## Target maximum atomic spin moment search across crystals that contain silicon

Which of 12 crystals that contain silicon reaches a maximum atomic spin moment of 2.0 μB, within 0.2 μB? We compute candidates one by one using PBE+U in VASP 6.6.1. Earlier calculations give the volume per atom for each candidate, listed in the table below.

| candidate | structure | volume per atom (Å³) |
|---|---|---|
| Mn3CrSiO7 | P6_3 | 11.6 |
| Fe2Si2O7 | C2/c | 11.8 |
| GdNi4Si2 | P4_2/mnm | 13.6 |
| GdRh6Si4 | P-6m2 | 14.7 |
| SrEuSiS4 | P2_1/m | 24.8 |
| LaCoSi2O7 | Cmme | 11.6 |
| K2Ni2Si2O7 | P-31m | 11.6 |
| Ba3Cr2Si4O14 | C2 | 13.7 |
| Gd2Pt3Si2 | Pbam | 18.3 |
| LiNiSiO4 | Imma | 9.2 |
| CaFeSiO4 | Pnma | 12.9 |
| MnTl2SiO5 | P4/nmm | 14.6 |

The choice follows a trend from earlier results: in crystals that contain silicon, the volume per atom and maximum atomic spin moment mostly rise together, so a larger volume per atom points to a larger maximum atomic spin moment.

First candidate: GdNi4Si2. Its maximum atomic spin moment comes out at 6.9 μB. Above target, so a smaller volume per atom is next: LiNiSiO4 (9.2 Å³) gives 1.2 μB. Too low. We pick LaCoSi2O7 with a larger volume per atom of 11.6 Å³ and obtain 2.0 μB. This crystal is the one the search looks for, so it stops here.